**Which of the crystals that contain tin has the wanted effective hole mass**

Target: an effective hole mass of 0.460 mₑ, within 0.100 mₑ. Candidates: 11 crystals that contain tin. Each is calculated in turn with PBEsol, using VASP 6.6.1.

Known minimum direct gaps of the candidates, from earlier calculations:

```
candidate     structure  minimum direct gap (eV)
Hf3SnO8            P3m1                      3.9
Si2SnPbO8          Imm2                      1.2
Hf4Zn3SnO12        Im-3                      3.7
K2Sn2Se5           C2/c                      1.1
Mg4SiSnO8          P3m1                      2.9
LiGaSnS4            I-4                      2.3
Hf2SnPb3O9         P3m1                      3.0
MgHfZnSnO6           R3                      3.2
SnCO4                C2                      1.9
Cd2Ag4GeSnS8         Pm                      0.4
ZnHgSnS4            I-4                      1.2
```

In earlier results for crystals that contain tin, minimum direct gaps and effective hole masses mostly rise together. A larger minimum direct gap thus suggests a larger effective hole mass. The search starts with Cd2Ag4GeSnS8, which gives 0.230 mₑ. To raise the result, the next crystal has a larger minimum direct gap: Si2SnPbO8, 1.2 eV, giving 1.479 mₑ. To lower the result, the next crystal has a smaller minimum direct gap: K2Sn2Se5, 1.1 eV, giving 0.869 mₑ. All three runs are done, and none gives the wanted crystal. By the search rule and the results, its minimum direct gap should be between 0.4 eV and 1.1 eV, but no untried candidate falls there. The closest result was 0.230 mₑ, for Cd2Ag4GeSnS8.